At which biaxial strain in the (0001) plane does the mean nearest-neighbour distance of ScGe2SbTe5 (P3m1) come to 2.9925 Å, within 0.0020 Å? Calculations with rVV10 in Quantum ESPRESSO 7.5 answer this. The accessible settings are limited to 0, +1.2, +2.4 and +3.6 %.

A first calculation at 0 % returns 2.9514 Å. Status: too low. Because stretching a crystal usually moves its atoms apart, the search moves to +2.4 %, which yields 2.9781 Å.

A straight line through the last two runs reaches the target at about +3.7 %. The nearest available setting is +3.6 %, which gives 2.9916 Å. This is within tolerance of the target, and the search ends.